# Dependence of the volume per atom of HfNiSi (half-Heusler) on biaxial strain in the (001) plane, with a search for a set value

This section determines the biaxial strain in the (001) plane at which the volume per atom of HfNiSi (half-Heusler) reaches 15.956 Å³, within 0.060 Å³. The answer is obtained from PBEsol calculations in CP2K 2026.2. The available runs are restricted to the settings -3, -1.5, 0, +1.5 and +3 %.

Starting at +3 %, the calculation returns 16.309 Å³.

It is known that stretching a crystal usually gives it more volume. With the present value too high, the appropriate next setting is 0 %, and it gives 15.663 Å³.

A linear estimate from the last two runs places the target near +1.4 %. The closest setting available, +1.5 %, yields 15.980 Å³.

This meets the target within the tolerance, and the search is concluded.